We seek, among 8 crystals of space group I4/mcm, one with a c-axis lattice thermal conductivity at 300 K of 0.8 W/(m K) (tolerance 0.2 W/(m K)). Candidates are calculated one by one with PBEsol in VASP. The mean atomic mass, already known for each candidate, is listed below.

<table>
<tr><th>candidate</th><th>mean atomic mass (u)</th></tr>
<tr><td>InTlSe2</td><td>119.29</td></tr>
<tr><td>SrBe2N2</td><td>26.73</td></tr>
<tr><td>RbInTe2</td><td>113.87</td></tr>
<tr><td>KInSe2</td><td>77.97</td></tr>
<tr><td>CaBe2N2</td><td>17.22</td></tr>
<tr><td>KInTe2</td><td>102.28</td></tr>
<tr><td>BaBe2N2</td><td>36.67</td></tr>
<tr><td>InTlTe2</td><td>143.60</td></tr>
</table>

We are guided by earlier results for crystals of space group I4/mcm: where the mean atomic mass is higher, the c-axis lattice thermal conductivity at 300 K is mostly lower.

We begin with RbInTe2, which gives 1.8 W/(m K).

Above target, so the next candidate has a higher mean atomic mass. This is InTlTe2, at 143.60 u, giving 0.9 W/(m K).

The result agrees with the target of 0.8 W/(m K) within the tolerance, so this is the crystal sought.